The question here concerns PbF2 (fluorite): for what biaxial strain in the (110) plane is its maximum zone-centre phonon frequency without LO shift equal to 248.5 cm⁻¹, within 0.2 cm⁻¹? I address it with PBEsol, as implemented in Quantum ESPRESSO. The available data are limited to the settings -1.6, -0.8, 0, +0.8 and +1.6 %.

The run at -1.6 %, with which I began, gives 262.6 cm⁻¹. I began at one end of the range of settings, and the result there was too high. All remaining candidates lie on the opposite side, so the second run uses 0 %. It gives 249.1 cm⁻¹. The last step went in the right direction but not far enough, so I moved further, to +0.8 %. This gives 249.0 cm⁻¹. Since the last change brought the value closer but not close enough, I went further, to +1.6 %, where the result is 248.6 cm⁻¹. That is close enough to 248.5 cm⁻¹, and the search is complete.